Target: a volume per atom of 9.378 Å³ ± 0.020 Å³ for MgCoO2 (R-3m). The setting varied is pressure, and each run is a rigid-ion Morse calculation in LAMMPS 22 Jul 2025. The available settings are limited to 0, 2, 4, 6 and 8 GPa.

A first calculation at 0 GPa returns 9.538 Å³.

It is known that pressure lowers the volume per atom. As the value at this point was too high, 2 GPa was chosen next and returned 9.425 Å³.

That moved towards the target without reaching it. Going further, to 6 GPa, yields 9.221 Å³.

Since the results at 2 GPa and 6 GPa bracket the target, the next run is at 4 GPa, which gives 9.320 Å³.

Neither 2 GPa nor 4 GPa gives a result within the tolerance, although 9.378 Å³ lies between them. Of the two, 2 GPa is nearer, with 9.425 Å³. A linear estimate between the two results puts the target at about 2.9 GPa.